Crystals that contain vanadium: picking one by its formation energy

We have 11 crystals that contain vanadium and want one whose formation energy is -2.1291 eV/atom, give or take 0.0700 eV/atom. We calculate the formation energy for one candidate after another with r2SCAN in VASP 6.6.1.

We know the mean nearest-neighbour distance of every candidate from earlier calculations. The table shows them.

```
candidate  structure  mean nearest-neighbour distance (Å)
V4C3N          Pm-3m                                 2.07
TiV4Si3       I4/mcm                                 2.46
ScHfVW2Mo         Cm                                 2.79
TiNbV2Si4       Pmm2                                 2.55
VCdO3           Pnma                                 1.98
Na3VSe4        I-43m                                 2.56
SrVP2           Cmce                                 2.44
TaV5N6         P-62m                                 2.06
VCdO3         I4/mcm                                 2.00
V3Ga           Pm-3n                                 2.45
VRuCN           P3m1                                 2.05
```

For crystals that contain vanadium, earlier results tell us something useful: when the mean nearest-neighbour distance is larger, the formation energy is mostly higher too. So we let the mean nearest-neighbour distance steer the search.

1. We begin with ScHfVW2Mo and get -0.0315 eV/atom.
2. The result is above the target, so we go for a smaller mean nearest-neighbour distance. With VCdO3 (I4/mcm), at 2.00 Å, we get -2.0756 eV/atom.

That is the one we want, so we stop the search after two runs.